This page records a search among 10 crystals of space group Cm for a volume per atom of 14.155 Å³ (tolerance 0.600 Å³). Calculations were done one by one with PET-OMAD-S in UPET 0.3.1.

For each candidate the mean atomic mass is already known and given here.

| candidate | mean atomic mass (u) |
|---|---|
| In5BN6 | 55.7 |
| Sc4InBN6 | 32.5 |
| Al4Ga3InN8 | 34.0 |
| Si7Ge3C4 | 33.0 |
| HfGeSn2P4 | 76.6 |
| HfSi2Ge3 | 75.4 |
| Ge2Sn2C | 78.9 |
| AlIn2AsP2 | 65.6 |
| Mg3Zn2HgSe2S4 | 57.5 |
| Mg2Cd2Se3S | 67.8 |

Earlier results for crystals of space group Cm show that those with a higher mean atomic mass mostly have a larger volume per atom. I used this to guide the choice.

I started with Al4Ga3InN8, which gives 11.399 Å³. Below the target, so I went to a higher mean atomic mass. In5BN6 (55.7 u) gives 13.763 Å³. That is close enough to 14.155 Å³, so the search ends with this crystal.